The question is which share of Au replaced by Co brings the net spin moment per atom of Au (fcc) to 0.9 μB, within 0.1 μB. Calculations with PBE in FLEUR answer it. The geometries are PBEsol-relaxed. Runs are possible only at 25, 50, 75 and 100 %.

First setting: 100 %. Result: 1.6 μB.

The first setting lay at the edge of the range. The resulting value was too high. The search could only continue in one direction. It continued with 50 %. The value there is 0.9 μB.

This matches the target within the tolerance. The search ends here.